### Finding the biaxial strain in the (001) plane that gives TaFeSb (half-Heusler) the right strain normal to the plane

At what biaxial strain in the (001) plane does TaFeSb (half-Heusler) arrive at a strain normal to the plane of 0.278 %, give or take 0.060 %? The search below answers this with WC calculations in GPAW. Runs are available at -1, -0.5, +0.5 and +1 % and at no other settings.

The first run, at +0.5 %, gives −0.311 %. So far the result is too low. Physics offers a guide here: a crystal that is stretched in a plane usually gets thinner across it. Following that hint, the next run uses −1 % and yields 0.651 %.

A straight line through the last two runs reaches the target at about −0.42 %. The nearest available setting is −0.5 %, which gives 0.320 %. That falls inside the tolerance, which brings the search to a close.